### Film height of WSeS (single layer) as a function of biaxial strain in its plane

Sought: the biaxial strain in its plane that gives WSeS (single layer) a film height of 3.242 Å, within 0.005 Å. All runs were made with GFN1-xTB in tblite 0.8.0. No settings other than -2, -1, 0, +1 and +2 % were considered in the calculations.

A first run is made at 0 %. It gives 3.215 Å. As the value is too low and a single run gives no direction, a further run at +1 % is required. It gives 3.192 Å. The last two runs, joined by a straight line, place the target at about -1.2 %. At -1 %, the nearest setting available, 3.239 Å is obtained. The target 3.242 Å is thereby reached within the tolerance, and no further runs were made.